This section searches 16 crystals that contain phosphorus for a mean nearest-neighbour distance of 1.7931 Å within 0.0300 Å, calculating one candidate after another with PET-MAD-S 1.6+D3(BJ) in UPET. Values of mean atomic mass, already known for all candidates, are as follows.

| candidate | structure | mean atomic mass (u) |
|---|---|---|
| AlIn5P6 | Pm | 65.6 |
| Ga6As5P | P3m1 | 68.7 |
| InBSbP | P3m1 | 69.6 |
| Ga7InP8 | P3m1 | 53.2 |
| AlInB2P4 | Amm2 | 35.9 |
| InP | wurtzite | 72.9 |
| Al2AsP | P-4m2 | 40.0 |
| Al2GaAs2P | Cm | 50.8 |
| Al2Ga3AsP4 | Cm | 46.2 |
| Ga6Sb2As3P | Pmm2 | 76.5 |
| GaP | zinc blende | 50.3 |
| Zn3P2 | Ia-3 | 51.6 |
| Al3GaP4 | P-43m | 34.3 |
| AlB3P2N2 | P2_1/m | 18.7 |
| Al7Sb4P3 | R3m | 54.9 |
| B4P3N | Pmm2 | 18.8 |

The choice is guided by earlier results for crystals that contain phosphorus, in which a higher mean atomic mass was mostly accompanied by a larger mean nearest-neighbour distance. The first candidate is Ga6Sb2As3P, with a mean nearest-neighbour distance of 2.4785 Å. The value is above the target, which calls for a lower mean atomic mass. B4P3N, at 18.8 u, gives 1.7770 Å. The tolerance is met, and this crystal is the one looked for. The search took two runs.